To find the strain along [010] under uniaxial stress at which Ba2ZrTiO6 (P4/mmm) has a band gap of 2.22 eV (within 0.01 eV), I did a series of PBE runs with VASP. Bear in mind that the structures were relaxed with a different method, PBEsol, before these runs. Bear in mind that the only settings available for runs are 0, +1, +2 and +3 %.

The first run, at 0 %, gave 2.26 eV.

The first run used a setting at one end of the range, and its result was too high. That leaves only the settings on one side, so I tried +1 % next, which gave 2.22 eV.

That falls within the tolerance, so no further runs were needed.